Our target is a shortest interatomic distance of 2.801 Å for Mg2Sn (Fm-3m), within 0.006 Å. We vary the isotropic strain and calculate each setting with LDA in the unnamed code. At present the workflow accepts just the settings -3, -2.5, -2, -1.5, -0.5, 0, +1, +1.5, +2 and +3 %.

The first run, at 0 %, gives 2.885 Å.

The last run leaves the value too high. It is known that stretching the lattice lengthens the bonds. Accordingly, the next run takes -1.5 %, giving 2.842 Å.

A linear estimate from the last two runs puts the target near -2.93 %. We run the nearest available setting, -3 %, and get 2.799 Å.

This is within the tolerance, so the search ends.